# Setting biaxial strain in the (0001) plane to reach a given minimum direct gap in ScInO3 (P6_3/mmc)

The biaxial strain in the (0001) plane giving ScInO3 (P6_3/mmc) a minimum direct gap of 2.230 eV (within 0.010 eV) is sought. Each run uses WC in SIESTA. Relaxation was done separately, with PBEsol. Runs are available only at -1, -0.5, 0, +0.5 and +1 %.

First run at 0 % gives 2.297 eV.

High by more than the tolerance. Second point at −1 %: 2.429 eV.

From a linear fit to the last two runs, target near +0.51 %. Closest setting +0.5 % gives 2.232 eV.

That meets the tolerance. No further runs needed.